# Adjustment of strain along [001] under uniaxial stress to reach a prescribed volume per atom for WMo7 (Im-3m)

The strain along [001] under uniaxial stress at which the volume per atom of WMo7 (Im-3m) reaches 15.25 Å³ within 0.01 Å³ is sought. It is determined by PBEsol calculations with VASP 6.6.1. Calculations can be carried out only at -3, -2, -1 and 0 %.

The calculation at −1 % yields 15.32 Å³.
It is known that stretching a crystal usually gives it more volume. With the current value too high, −2 % was therefore chosen next, and 15.25 Å³ was obtained.
This is within the tolerance, and the search ends.